# Finding the pressure that gives Ta2O5 (C2/c) a chosen minimum direct gap

At which pressure does the minimum direct gap of Ta2O5 (C2/c) reach 3.49 eV, within 0.01 eV? Calculations with PBEsol in CP2K 2026.2 answer this. The crystal structures were relaxed beforehand with r2SCAN, a different method from the one used for these values. Calculations are available only at the following settings: 0, 3, 6 and 9 GPa.

We start at 0 GPa and obtain 3.41 eV. Since the first run already sat at one end of the range of settings and its value was too low, the remaining candidates all lie on one side of it. Of these, 6 GPa comes next, and it gives 3.57 eV.

A straight line through the last two runs reaches the target at about 3.0 GPa. The nearest available setting is 3 GPa, which gives 3.49 eV. This lies close enough to the target, and we stop here.